The task is to find the biaxial strain in the (0001) plane at which MgZnO2 (R3m) has a volume per atom of 12.00 Å³. A deviation of 0.03 Å³ is allowed. Each run uses PBEsol in the unnamed plane-wave code. The runs are limited to -1.2, 0, +1.2 and +2.4 %.

We start at 0 %. The result is 11.83 Å³. So far the result is too low. Since stretching a crystal usually gives it more volume, we move to +1.2 %. The result is 12.01 Å³. The value lies within the tolerance. We stop after two runs.